This brief records a search among 16 crystals of three elements for an effective electron mass of 0.30 mₑ (tolerance 0.02 mₑ). Each candidate is calculated in turn with VASP at the optB88-vdW level. The table below lists the minimum direct gap of each candidate, taken from previous calculations.

| candidate | minimum direct gap (eV) |
|---|---|
| Tl2BrCl (P4/mmm) | 1.901 |
| InBN2 (R3m) | 0.812 |
| LuYF6 (P2/m) | 7.480 |
| GeBi2Te4 (R-3m) | 0.587 |
| GeCO4 (I-4) | 4.691 |
| KAuBr2 (P-3m1) | 1.030 |
| GeSb2Te4 (R-3m) | 0.336 |
| HfAlAu (half-Heusler) | 0.681 |
| ScAgF4 (R-3m) | 2.519 |
| ScInN2 (R-3m) | 2.362 |
| Zn4TeSe3 (P-43m) | 0.863 |
| SnPBr (P3m1) | 1.002 |
| AlB2N3 (Cmc2_1) | 4.679 |
| AlSiTe (R-3m) | 1.142 |
| ZrSiC2 (P6_3mc) | 0.906 |
| InBN2 (P-4m2) | 0.720 |

The selection is guided by a trend seen in earlier results for crystals of three elements: those with a larger minimum direct gap tend to have a larger effective electron mass.

The first candidate is AlSiTe, with an effective electron mass of 0.39 mₑ. Since the value exceeds the target, the next candidate has a smaller minimum direct gap. This is GeSb2Te4 (0.336 eV), which yields 0.12 mₑ. Drawing a straight line through the last two points gives a minimum direct gap of approximately 0.873 eV. Among the candidates not yet calculated, Zn4TeSe3 (0.863 eV) is nearest, and it gives 0.08 mₑ. Zn4TeSe3 does not follow the expected trend: its result lies further from the target. This shows that minimum direct gap is not all that counts. The search continues. Being too low, the last result points to a larger minimum direct gap. KAuBr2, with 1.030 eV, is calculated next and gives 0.30 mₑ. With this result inside the tolerance, the crystal is identified and the search stops.